This search seeks the biaxial strain in the (001) plane for which Ta3Sn (Pm-3n) has a volume per atom of 18.72 Å³, with a tolerance of 0.05 Å³. Each run is a MACE-MPA-0 calculation performed in MACE. Within this study, a crystal can be evaluated at -1.2, 0, +1.2 and +2.4 % only.

The search begins at 0 %, where the result is 18.59 Å³. So far the value is too low. It is known that stretching a crystal usually gives it more volume. The search therefore moves to +2.4 %, and the result is 19.13 Å³.

Between 0 % and +2.4 % the target must be crossed. The next calculation is accordingly placed at +1.2 % and gives 18.86 Å³. The search ends without a setting that satisfies the tolerance. Between the neighbouring settings 0 % and +1.2 % the result passes the target of 18.72 Å³, but neither is close enough. The best available is 0 %, at 18.59 Å³. Linear interpolation places the target at about +0.6 %.

The complete set of runs, arranged in the order in which they were made, is given in the table below.

```
strain (%)  volume per atom (Å³)
0                          18.59
2.4                        19.13
1.2                        18.86
```